We want to find the biaxial strain in the (0001) plane at which the volume per atom of Ti3Nb3Al2C4 (P-3m1) comes to 13.519 Å³, to within 0.030 Å³, using rSCAN calculations in VASP. The available settings are -1, 0, +1 and +2 %, and any answer must come from this list.

A first run at +1 % yields 13.319 Å³.
Our current value was too low. Physics helps here: stretching a crystal usually gives it more volume. That fixes the side of the next setting, +2 %, and the run there gave 13.503 Å³.
This result is inside the tolerance, so the search is complete.